Finding a crystal with a target density among crystals that contain titanium

Out of 14 crystals that contain titanium, which one has a density of 2.19 g/cm³, to within 0.20 g/cm³? I calculated the candidates one by one with r2SCAN in VASP.

The table below lists the mean atomic mass of each candidate, which is known in advance.

| candidate | structure | mean atomic mass (u) |
|---|---|---|
| Ti2TaNbCu2Ru2 | Pmm2 | 87 |
| Hf2Ti6CN3 | C2/m | 58 |
| TiCd | P4/nmm | 80 |
| HfTiSi2O8 | P2 | 34 |
| TiTaNb2Ru8 | R3m | 102 |
| Ti4AlSi4Ge3 | C2 | 46 |
| ZrTiSi2O8 | P3 | 27 |
| TiWO5 | Pmm2 | 45 |
| Ti2SiGe | C222 | 49 |
| Sr2TiPbO6 | Fm-3m | 53 |
| ZrHfTiN3 | P2_1/m | 60 |
| ZrTiGe2O6 | Amm2 | 38 |
| TiTaSi2Ge2 | C2 | 72 |
| ZrTi2NbSi8 | Pmm2 | 42 |

In crystals that contain titanium, the mean atomic mass and density have tended to move together in earlier results: a higher mean atomic mass mostly means a higher density. That guides the search.

Starting with TiWO5, the calculated density is 5.62 g/cm³. The value is above the target. A crystal with a lower mean atomic mass is needed, so I took ZrTiSi2O8 (mean atomic mass of 27 u), and it gives 2.31 g/cm³. That is within tolerance, so this crystal is the answer to the search.